At which share of S replaced by Se does the band gap of SiS2 (CdI2 type) come to 1.23 eV? The tolerance is 0.03 eV. Runs are done with HSE06+D3 in VASP 6.6.1. Calculations can be done for 0, 25, 50, 87.5 and 100 % and for no other settings.

Run 1, at 25 %: 1.81 eV. The value lies above the target. A second run at 50 % should show the direction. It gives 1.28 eV. The change was in the right direction. A further step to 100 % gives 1.13 eV. Since the target is between the values at 50 % and 100 %, the run goes to 87.5 %. It gives 1.15 eV. No setting reaches the target of 1.23 eV. The neighbouring settings 50 % and 87.5 % give results on either side of it. Neither result is within the tolerance. The closer one is 50 %, with 1.28 eV. A straight line between the two results reaches the target at about 64 %.